The task is to find the pressure at which Nb4AlC3 (P6_3/mmc) has a volume per atom of 12.701 Å³, within 0.020 Å³. The runs use PET-OMat-S in UPET. Only the following settings are available: 0, 2, 4 and 8 GPa.

The first run is at 0 GPa. It gives 13.154 Å³. Because pressure lowers the volume per atom and the current value is too high, the next setting to try is 4 GPa. This yields 12.914 Å³. From the last two runs, a straight line puts the target at about 7.5 GPa. At 8 GPa the value is 12.695 Å³. The result is close enough to the target 12.701 Å³. No further run is needed.